The question is which of 12 crystals of space group Pm that contain sulfur has an effective electron mass within 0.04 mₑ of 1.18 mₑ. PBE calculations in VASP 6.6.1 are done for one candidate at a time.

Earlier calculations provide the band gap for all candidates, as listed below.

```
candidate      band gap (eV)
BaSrPb2S4O16           4.309
CdHg3Sb4S8Cl4          1.145
Hg2Pb2Se3S             0.402
Zr2As3PS12             0.959
Ca4SeS3O12             4.009
Mg6AlB3S12             2.074
MgZn3SeS3              1.926
Cd8Te3Se2S3            0.381
ZnCdSeS                0.829
Zn3GeTeSe2S            0.719
Mg2Zn2TeSeS2           1.038
Cd3HgSeS3              0.444
```

The choice was guided by earlier results for crystals of space group Pm that contain sulfur, in which a larger band gap mostly comes with a larger effective electron mass. Mg2Zn2TeSeS2 is calculated first. Its effective electron mass is 0.18 mₑ. Because the result is too low, Ca4SeS3O12 is calculated next, as its band gap of 4.009 eV is larger. It gives 1.62 mₑ. The result is too high, so a crystal with a smaller band gap is chosen next: Mg6AlB3S12, with 2.074 eV. It gives 1.18 mₑ. Since the result agrees with 1.18 mₑ, this crystal is the one that was looked for.